Target minimum direct gap among crystals that contain nitrogen

Target: a minimum direct gap of 5.0 eV ± 0.2 eV, sought among 13 crystals that contain nitrogen. Each candidate is a separate HSEsol calculation in VASP 6.6.1. Geometry relaxation was done separately with r2SCAN, and the resulting structures were used as they stood. For reference, the mean atomic mass of every candidate is given below.

```
candidate,structure,mean atomic mass (u)
Sc5InN6,P4/mmm,35.30
ZnAl2SnN4,Pm,36.76
Sc3AlGaN5,Cm,30.16
Al2B3N5,R3m,15.64
TaNO,P2_1/c,70.32
ScAl2InN4,P4mm,33.72
CuBiNF,P3m1,76.38
Al5InN6,P2/m,27.81
Y3Sc2In3N8,Cm,50.82
Y5InN6,P2/m,53.62
ZnSiN2,P3m1,30.37
ScAl3In4N8,Pm,43.58
GaIn2N3,Imm2,56.90
```

Earlier work on crystals that contain nitrogen suggests that their mean atomic masses and minimum direct gaps mostly move in opposite directions, a higher mean atomic mass going with a smaller minimum direct gap. That guided the selection here. First candidate: Sc3AlGaN5, 2.5 eV. To bring the value up, a candidate with a lower mean atomic mass is needed. Al2B3N5, whose mean atomic mass is 15.64 u, gives 5.1 eV. The search ends with this crystal, whose result is within the tolerance.